### Finding a wanted electron affinity within films with (11-20) faces

This search looked for an electron affinity of 5.192 eV, within 0.100 eV, among 11 films with (11-20) faces. The electron affinity was computed candidate by candidate with LDA in SIESTA 5.4.2. The geometries came from an earlier relaxation with PBE. The band gap of each candidate was known from earlier calculations and is listed below.

| candidate | crystal structure | film | band gap (eV) |
|---|---|---|---|
| MgCdTe2(11-20) | P3m1 | 9.3 Å | 2.01 |
| CaIF(11-20) | P6_3/mmc | 5.5 Å | 4.12 |
| In3As2P(11-20) | P3m1 | 8.6 Å | 0.92 |
| Si3C(11-20) | R3m | 3.4 Å | 0.75 |
| ScGaN2(11-20) | P3m1 | 5.1 Å | 1.42 |
| HfAl2PbO6(11-20) | P-3m1 | 3.5 Å | 2.68 |
| Al5As2P3(11-20) | R3m | 5.9 Å | 0.29 |
| InAs(11-20) | wurtzite | 8.7 Å | 1.00 |
| YAgF4(11-20) | R-3m | 4.0 Å | 2.83 |
| SiGe(11-20) | R-3m | 4.0 Å, H-capped | 2.04 |
| Sr2H3I(11-20) | P-3m1 | 6.4 Å | 2.54 |

The choice of candidates followed a trend seen in earlier results for films with (11-20) faces: where the band gap was larger, the electron affinity was mostly smaller.

For CaIF(11-20), the first candidate, the result was 1.637 eV. Too low. A smaller band gap was sought, and Si3C(11-20), at 0.75 eV, gave 4.297 eV. The result lay below the target. The next candidate, Al5As2P3(11-20), had a smaller band gap (0.29 eV) and gave 5.203 eV. This crystal met the target, so the search stopped here.